## Tuning the mean nearest-neighbour distance of Ga5In3As8 (Cm) by share of In replaced by Al

At which share of In replaced by Al does the mean nearest-neighbour distance of Ga5In3As8 (Cm) reach 2.5041 Å, within 0.0020 Å? This was determined by PBE calculations in VASP 6.6.1. Calculations are available only at 0, 33.3, 66.7 and 100 %.

At 100 %, the initial calculation yields 2.4839 Å. The value from the first run, taken at an end of the range, was too low. Since the search cannot go further in that direction, it proceeds to 66.7 %, where the value is 2.4914 Å.

From a linear estimate based on the last two runs, about 10 % is expected to give the target. The calculation is therefore run at 0 % and returns 2.5216 Å. A straight line through the last two runs reaches the target at about 39 %. The nearest available setting, 33.3 %, gives 2.5046 Å. This value meets the target within the tolerance, and the search is therefore complete.